We look for a crystal with a change in volume per atom of 0.730 %, allowing 0.100 %. There are 10 candidates, all point defects in crystals that contain antimony. The calculations use PET-OMAD-S in UPET, one candidate at a time.

Earlier calculations give the distance to the site's neighbours of each candidate. The table lists them.

```
candidate	crystal structure	defect	mean distance to neighbours (Å)
Ga5SbAs4	R3m	Zn-doped, cell of 30 atoms	2.4488
Ga5Sb4As	R3m	25% Te	2.7487
Cu3SbS4	I-42m	Ge-doped, cell of 32 atoms	2.2734
NbSb2	C2/m	8.33% W	2.8916
AlInSbAs	P3m1	Ge-doped, cell of 36 atoms	2.5473
PdSbS	P2_13	Ge-doped, cell of 24 atoms	2.4964
AlGaSbAs	P3m1	Cd-doped, cell of 48 atoms	2.6880
Sr2GaSbO6	P4/mbm	Si-doped, cell of 40 atoms	1.8502
MgAuSb	I-4m2	25% Sn, −2% biaxial strain in the (001) plane	2.7479
In2SbP	R3m	As-doped, cell of 28 atoms	2.6850
```

For point defects in crystals that contain antimony, those with a larger distance to the site's neighbours mostly have a larger change in volume per atom. This guides the choice.

First candidate: Zn-doped Ga5SbAs4. Result: -0.273 %. This is too low, so we need a larger distance to the site's neighbours. As-doped In2SbP has 2.6850 Å. Its result is 0.771 %. So this is the crystal we wanted. It meets 0.730 %.